Find which of 12 crystals with the antifluorite structure has an elastic constant C12 within 4.0 GPa of 38.3 GPa. Each candidate is calculated in turn, using PBEsol in Quantum ESPRESSO.

Earlier calculations give the volume per atom of each candidate, listed below.

\begin{tabular}{lr}
\hline
candidate & volume per atom (Å³) \\
\hline
Ir2P & 14.112 \\
Zn2Pb & 22.794 \\
Rb2Te & 49.939 \\
Cd2Pt & 20.970 \\
Cu2C & 9.872 \\
Ga2Pt & 17.293 \\
Na2Te & 31.816 \\
In2Pt & 21.361 \\
In2Ge & 25.630 \\
Hg2Ge & 23.726 \\
Na2O & 13.977 \\
In2Sn & 29.305 \\
\hline
\end{tabular}

Among crystals with the antifluorite structure, a larger volume per atom has mostly gone with a lower elastic constant C12 in earlier results, and we use this to choose.

1. The first candidate is In2Pt. Its elastic constant C12 comes out at 90.0 GPa.
2. Too high. We therefore take Na2Te, whose volume per atom is larger (31.816 Å³), and obtain 13.2 GPa.
3. A linear estimate from the last two results gives a volume per atom of roughly 28.399 Å³. The closest remaining candidate is In2Sn, at 29.305 Å³, which gives 38.8 GPa.

This crystal therefore meets the requirement, which ends the search.